At what share of O replaced by S does MgZn4O5 (Imm2) have a Poisson's ratio of 0.3371, within 0.0020? Calculations with PBEsol in the unnamed plane-wave code answer this. Runs exist for 0, 40, 60, 80 and 100 % only.

The search begins at 40 %, with a result of 0.3480. This is too high. A single run does not show which way to go, so a second run is made at 80 %. It gives 0.3246. The last two runs, joined by a straight line, point to roughly 59 %. 60 % is the closest setting available and yields 0.3364. That result meets the target of 0.3371 within the tolerance, so no further runs are needed.